**Finding the strain along [010] under uniaxial stress that gives ZrHfO4 (Pmmn) the minimum direct gap we want**

The question here is simple: which strain along [010] under uniaxial stress gives ZrHfO4 (Pmmn) a minimum direct gap of 4.082 eV, to within 0.006 eV? We answer it step by step with BLYP calculations in VASP. You cannot pick any setting you like, though. A run can be carried out at 0, +1, +2 and +3 % only.

Starting at +1 %, we obtain 4.127 eV. The value is too high, but with only one run we do not yet know which direction to take. A second run at +3 % gives 4.051 eV. The last two runs define a straight line, which crosses the target near +2.2 %. The closest setting on offer is +2 %. It gives 4.086 eV. That falls within the tolerance, and the search is complete.